**The share of Bi replaced by As at which Bi (R-3m) reaches the lattice parameter a I was after**

At which share of Bi replaced by As does the lattice parameter a of Bi (R-3m) come to 4.13 Å, within 0.04 Å? I tried to answer this with PBEsol calculations in VASP 6.6.1. Only the following settings could be computed: 0, 12.5, 62.5, 87.5 and 100 %.

I started at 100 % and got 3.79 Å.

Because I had started at an extreme setting and fallen short, there was only one direction left to go. I moved to 62.5 % and obtained 4.10 Å. That result lies within the tolerance, so two runs were all it took.